For Zn4Te3Se (P-43m), the task is to find the share of Te replaced by S at which the volume per atom comes to 23.28 Å³, give or take 0.40 Å³. The runs were done with PBEsol in VASP 6.6.1. Keep in mind that we can only run the calculations at 0, 33.3, 66.7 and 100 %, so the answer has to be one of those settings.

At 100 %, the starting point, the result is 20.00 Å³. Starting at an extreme setting has a useful consequence here: the value was too low, so every remaining candidate lies on the same side. The next run used 66.7 % and returned 22.07 Å³.

If the value changed linearly, the target would be reached near 47 %. So the next run is at 33.3 %, the nearest setting available, giving 24.23 Å³. The search ends without a match. The target of 23.28 Å³ falls between the results for the neighbouring settings 33.3 % and 66.7 %, and both miss it by more than the tolerance. 33.3 % comes closest, with 24.23 Å³. Interpolating linearly, the target would be reached at roughly 48 %.